**Among crystals that contain magnesium: finding a crystal with a given band gap**

The question was which of 14 crystals that contain magnesium had a band gap of 1.2 eV, within 0.1 eV. We calculated the band gap one candidate at a time, with LDA in SIESTA 5.4.2. A prior relaxation with HSE06 supplied the crystal structures. Each candidate came with a known mean atomic mass, shown below.

<table>
<tr><th>candidate</th><th>mean atomic mass (u)</th></tr>
<tr><td>MgAlNO (Pmc2_1)</td><td>20.3</td></tr>
<tr><td>CaMg2Se3 (P-3m1)</td><td>54.3</td></tr>
<tr><td>MgSc2O4 (R3m)</td><td>25.5</td></tr>
<tr><td>MgS (P3m1)</td><td>28.2</td></tr>
<tr><td>MgZnSe2 (R3m)</td><td>61.9</td></tr>
<tr><td>MgGa2SiAs4 (I-42m)</td><td>61.4</td></tr>
<tr><td>Ca2Mg4Se3S3 (P2/c)</td><td>42.5</td></tr>
<tr><td>MgSnPbSe3 (P3m1)</td><td>97.9</td></tr>
<tr><td>MgSnSbP (I2_12_12_1)</td><td>73.9</td></tr>
<tr><td>MgSnAsP (I2_12_12_1)</td><td>62.2</td></tr>
<tr><td>Ca2Mg4Se3S3 (P2/m)</td><td>42.5</td></tr>
<tr><td>MgAl4As4Se (R3m)</td><td>51.1</td></tr>
<tr><td>MgSnBiP (I2_12_12_1)</td><td>95.7</td></tr>
<tr><td>MgWN2 (P6_3/mmc)</td><td>59.0</td></tr>
</table>

Earlier results for crystals that contain magnesium showed a pattern. Those with a higher mean atomic mass mostly had a smaller band gap. This guided the choice.

1. The search began with CaMg2Se3, which gave 2.3 eV.
2. That was too high. So a crystal with a higher mean atomic mass came next: MgSnAsP, with 62.2 u. It gave 0.8 eV.
3. A straight line through the last two results put the target at a mean atomic mass of about 60.1 u. Of the crystals left, MgWN2 came nearest, with 59.0 u. It gave 1.0 eV.

The search ended without a match. The results so far and the search rule put the wanted mean atomic mass between 54.3 u and 59.0 u. No untried candidate lay in that range. The closest result was that of MgWN2, at 1.0 eV.